Using PBEsol in VASP 6.6.1, we looked for the biaxial strain in its plane at which the mean nearest-neighbour distance of HfTiTe2Se2 (single layer) comes to 2.627 Å, allowing a deviation of 0.001 Å. The available runs are restricted to -2, -1, 0, +1 and +2 %, and intermediate settings were not computed.

At 0 %, the starting point, the result is 2.635 Å. The value so far is too high, and since stretching a crystal usually moves its atoms apart, the next run moved to −1 %, which gave 2.630 Å. A linear estimate from the last two runs points to about −1.6 %. We used −2 %, as near to this as possible, and found 2.625 Å. Since the target of 2.627 Å lies between the results for −2 % and −1 %, which are neighbours among the available settings, and neither is within the tolerance, the search finds no suitable setting. The best is −2 % with 2.625 Å. A straight line through both results meets the target near −1.6 %.

The table below lists all runs described above, in the order in which they were made.

| strain (%) | mean nearest-neighbour distance (Å) |
|---|---|
| 0 | 2.635 |
| −1 | 2.630 |
| −2 | 2.625 |